### Target band gap among crystals that contain phosphorus

Which of 15 crystals that contain phosphorus has a band gap of 1.12 eV, within 0.06 eV? Candidates are calculated one at a time with LDA in GPAW 26.7.0. Structure relaxation was done separately, with PBEsol.

The mean atomic mass of each candidate is already known:

```
candidate    structure  mean atomic mass (u)
WP             WC type                   107
AlGa3AsP3           Cm                    50
Al5As2P3          Imm2                    38
Cu4BiAsP2S4         Pm                    61
In2B2AsP3         Pmm2                    52
Hg2P3Cl           C2/c                    88
Cs4PF           Pmn2_1                    97
Mn2CoNiP2       Pmn2_1                    48
Al2SbP           P-4m2                    52
Cu5PS4Cl2         Amm2                    46
Ga2PN               Cm                    46
Mg3P2            P-3m1                    27
Ga6AsP5           P3m1                    54
GaP               Pa-3                    50
Li3PO4          Pmn2_1                    14
```

For crystals that contain phosphorus, the band gap is mostly smaller where the mean atomic mass is higher, according to earlier results. The next candidate is chosen on this basis.

Starting with Mn2CoNiP2, the result is 0.00 eV.

To raise the result, Mg3P2 is tried, with a lower mean atomic mass of 27 u. It gives 1.09 eV.

This crystal is the match, found after two runs.